**Screening crystals of space group P3m1 by longitudinal speed of sound**

Among 12 crystals of space group P3m1 I want to find one with a longitudinal speed of sound of 6.19 km/s, within 0.20 km/s. The longitudinal speed of sound is computed with PET-OMAD-S in UPET 0.3.1 for one candidate after another.

What I have to start with is the mean atomic mass of each candidate, listed below.

```
candidate   mean atomic mass (u)
Zr2NbCN2                   52.56
AuPdSnSb                  135.97
InCuAu2Sn                 138.20
InAg2Au                   131.88
Al5GaPN5                   25.47
VSi3C4                     22.91
Lu2Au2GeSn                155.87
NbSiGeC                    51.41
ZnHgS2                     82.52
Zn3CdO4                    46.57
GaB2Sb3                    76.10
Zn2CdTe3                  104.33
```

Earlier results for crystals of space group P3m1 show that those with a higher mean atomic mass mostly have a lower longitudinal speed of sound. I use this to guide my choice.

Starting with GaB2Sb3, I get 4.64 km/s. Since the value lies below the target, I choose a crystal with a lower mean atomic mass. This is Zn3CdO4 (46.57 u), which gives 5.31 km/s. The result is too low. The next candidate should have a lower mean atomic mass, so I take Al5GaPN5, with 25.47 u, and obtain 8.75 km/s. Let me sum up where the search stands after three runs. Judging by the results and the rule I followed, the mean atomic mass I need lies between 25.47 u and 46.57 u. No candidate left untried has a mean atomic mass in that window. The best I found was 5.31 km/s, for Zn3CdO4.